### Which of the lanthanum-doped crystals has the required substitution energy

Our task is to find, among 9 lanthanum-doped crystals, a crystal whose substitution energy equals 0.55 eV within 0.03 eV. Calculations with r2SCAN in VASP 6.6.1 are carried out for one candidate at a time. Earlier work has established the distance to the site's neighbours of all candidates. The values are as follows.

```
candidate,crystal structure,defect,mean distance to neighbours (Å)
KHg2,Imma,"La-doped, cell of 24 atoms",3.76
ThPdSn,half-Heusler,"La-doped, cell of 24 atoms",3.01
BaZnSO,Cmcm,"La-doped, cell of 32 atoms",2.54
BaH2,Pnma,"La-doped, cell of 24 atoms",2.52
YC2,I4/mmm,"La-doped, cell of 24 atoms",2.72
BaScGeH,P-6m2,"La-doped, cell of 32 atoms",2.55
YB2C2,P4/mbm,"La-doped, cell of 40 atoms",2.78
YCuO2,R-3m,"La-doped, cell of 28 atoms",2.42
BaSi2,P4_332,"La-doped, cell of 24 atoms",3.29
```

The choice is guided by a tendency seen in earlier results for lanthanum-doped crystals: a larger distance to the site's neighbours mostly goes with a lower substitution energy.

1. The search starts at La-doped BaScGeH, whose calculated substitution energy is 0.02 eV.
2. As the result is too low, we proceed to La-doped YCuO2, whose distance to the site's neighbours of 2.42 Å is smaller. The calculation gives 0.55 eV.

The result matches the target of 0.55 eV within the tolerance, so this is the crystal we were looking for.